At which share of Li replaced by Na does the mean nearest-neighbour distance of Li2Se (antifluorite) reach 2.955 Å, within 0.020 Å? I answered this with PBE+D3 calculations in CP2K 2026.2. I have 0, 37.5, 50, 87.5 and 100 % to choose from when setting up runs, and nothing in between.

Starting at 37.5 %, I get 2.680 Å.

Too low so far. With only one point the direction is unclear, so the second run is at 50 %, giving 2.772 Å.

From a linear estimate over the last two runs, the target should be near 75 %. The nearest setting I can use is 87.5 %: 2.869 Å.

I kept going the same way, to 100 %, and got 2.943 Å.

The target of 2.955 Å is met within the tolerance, and the search stops.